# Worked example: choosing among crystals that contain sulfur by density

Which of 8 crystals that contain sulfur has a density of 4.025 g/cm³, to within 0.100 g/cm³? We calculate the density for one candidate at a time, using vdW-DF in VASP 6.6.1.

Each candidate is listed below together with its mean atomic mass, which is known beforehand.

```
candidate,structure,mean atomic mass (u)
BaS,rock salt,84.7
ZnS,wurtzite,48.7
HgS,zinc blende,116.3
HfS2,CdI2 type,80.9
ScS,rock salt,38.5
SnS2,CdI2 type,60.9
CdS,wurtzite,72.2
PbS,rock salt,119.6
```

To guide the choice, we use what earlier results for crystals that contain sulfur show, namely that a higher mean atomic mass usually comes with a higher density.

For HgS, our first candidate, the result is 6.726 g/cm³. The value lies above the target, so the next candidate should have a lower mean atomic mass. We take SnS2, with 60.9 u, and obtain 3.955 g/cm³. So the answer is SnS2, with 3.955 g/cm³, found after two runs.